### The biaxial strain in the (110) plane needed for a given phonon-limited hole mobility at 300 K of ZnTe (zinc blende)

The question here is at which biaxial strain in the (110) plane the phonon-limited hole mobility at 300 K of ZnTe (zinc blende) reaches 238.7 cm²/(V s), within 6.0 cm²/(V s). Calculations with PBEsol in Quantum ESPRESSO answer it. Mobilities combine HSE06 bands (VASP) with GGA electron–phonon couplings (Quantum ESPRESSO). Since the calculations can only be done at -1.5, -1, -0.5 and 0 %, the question really comes down to which of these settings gets closest.

The first run, at 0 %, gives 166.1 cm²/(V s).

Starting at an extreme setting has a useful consequence here: the value was too low, so every remaining candidate lies on the same side. The next run used -1 % and returned 239.2 cm²/(V s). That is close enough to 238.7 cm²/(V s), so no further runs were needed.